Calculations with PBEsol+U in SIESTA 5.4.2 are used to identify which of 11 crystals of four elements reaches a mean nearest-neighbour distance of 1.9634 Å, within 0.0070 Å, by taking the candidates one at a time. The mean atomic mass is already known for every candidate, and the table below lists it.

| candidate | structure | mean atomic mass (u) |
|---|---|---|
| LaYCu2O4 | P2/m | 52.36 |
| TiSnPb2O6 | Imm2 | 67.70 |
| ZrTiPb2O6 | R3m | 64.95 |
| Zr2HfTiS8 | I-42m | 55.44 |
| SrTiAl2O6 | I-42m | 28.54 |
| CaTiAl2O6 | I-42m | 23.79 |
| Ti2SnPb3O9 | Cmmm | 65.34 |
| ScInCu2O4 | C2/m | 43.86 |
| TiAl2PbO6 | I-42m | 40.50 |
| ZrHfTi2O8 | C222 | 41.12 |
| BaTiAl2O6 | I-42m | 33.52 |

Since earlier results for crystals of four elements show that a higher mean atomic mass mostly goes with a larger mean nearest-neighbour distance, the mean atomic mass of each candidate serves as a guide in choosing which one to try.

The search begins with TiAl2PbO6, which yields 1.9790 Å. That result is too high, so a crystal with a lower mean atomic mass comes next: BaTiAl2O6, whose mean atomic mass is 33.52 u. It gives 2.0017 Å. With BaTiAl2O6, the value moved away from the target rather than toward it. This shows that the mean atomic mass is not the only factor, and the search goes on. Being above the target, the result points toward a lower mean atomic mass, so we calculate SrTiAl2O6 (28.54 u) and find 1.9650 Å. Because this result meets the target of 1.9634 Å within the tolerance, this crystal is the one the search was after.